Screening crystals that contain aluminium by band gap

We look for a crystal with a band gap of 1.4 eV, within 0.1 eV. There are 10 crystals that contain aluminium to choose from. Each candidate is calculated on its own, with rVV10 in VASP.

The table below shows the formation energy for each candidate. These values come from earlier calculations.

| candidate | formation energy (eV/atom) |
|---|---|
| Al4B4PN7 (Pm) | -0.82 |
| Al2GaInO6 (R3) | -2.50 |
| LiAlS2 (I-42d) | -1.44 |
| AlB2N3 (Amm2) | -1.01 |
| AlBAs2 (C2/m) | 0.02 |
| Ca2Al2Se5 (P-3m1) | -1.33 |
| Al4B4AsN7 (Pm) | -0.78 |
| AlInTe2Se (R3m) | -0.33 |
| AlB2N3 (C2/m) | -1.01 |
| Ti4AlSiC2 (P-6m2) | -0.72 |

We use a trend from earlier results. In crystals that contain aluminium, a higher formation energy usually comes with a smaller band gap.

1. Candidate 1 is Ti4AlSiC2. We get a band gap of 0.0 eV.
2. The value is below the target. So the next crystal should have a lower formation energy. LiAlS2 has -1.44 eV/atom, and it gives 3.5 eV.
3. The value is above the target. So the next crystal should have a higher formation energy. Al4B4PN7 has -0.82 eV/atom, and it gives 0.4 eV.
4. The result is too low. Next comes a crystal with a lower formation energy. We take Ca2Al2Se5 (-1.33 eV/atom) and get 0.5 eV.

The search ends here without a match. From the results so far and the search rule, the wanted crystal should have a formation energy between -1.44 eV/atom and -1.33 eV/atom. No untried candidate lies in that range. The closest result was for Ca2Al2Se5, with 0.5 eV.